### Tuning the strain along [010] under uniaxial stress to reach a chosen minimum direct gap in Si5GeN8 (Pm)

Which strain along [010] under uniaxial stress brings the minimum direct gap of Si5GeN8 (Pm) to 3.87 eV? We accept anything within 0.02 eV. To find out, we run PBEsol in Quantum ESPRESSO. There are runs at -2.4, -1.2, 0, +1.2 and +2.4 %. Those are the only settings we can use.

We start at −1.2 %. The result is 4.21 eV. That is too high. One run does not tell us which way to go, so we try 0 %. It gives 4.15 eV. Still short of the target, though moving the right way. At +1.2 % we get 4.03 eV. Use the last two points for a linear estimate. That gives about +2.8 %. The available setting nearest to it is +2.4 %, with 3.86 eV. This meets the target 3.87 eV within the tolerance. No more runs are needed.